Target: a formation energy of -0.6008 eV/atom ± 0.0900 eV/atom, sought among 10 crystals of space group C2/m. Each candidate is a separate PBEsol calculation in the unnamed plane-wave code. The candidates and their mean nearest-neighbour distances, as obtained in earlier calculations, are as follows:

| candidate | mean nearest-neighbour distance (Å) |
|---|---|
| ZrHf4C5 | 2.303 |
| Li4NbAu3O8 | 2.036 |
| YSc3Al2N6 | 2.102 |
| Ti4MoN5 | 2.076 |
| NbV3Se8 | 2.468 |
| Y2ScInN4 | 2.318 |
| In2NiAu | 2.650 |
| Sr4GeSnO8 | 2.081 |
| MgNb2O6 | 1.873 |
| GeSn2Te2Se2 | 2.838 |

For crystals of space group C2/m, earlier results link a larger mean nearest-neighbour distance to a higher formation energy in most cases, so candidates were chosen with this in mind.

First candidate: MgNb2O6, -2.7304 eV/atom. The value is below the target, so In2NiAu is chosen for its larger mean nearest-neighbour distance of 2.650 Å. Its result is -0.1752 eV/atom. Draw a straight line through the last two results. It reaches the target near a mean nearest-neighbour distance of 2.521 Å. The closest remaining candidate is NbV3Se8 (2.468 Å), and it gives -0.6505 eV/atom. The result lies within the tolerance, which makes this the crystal being looked for.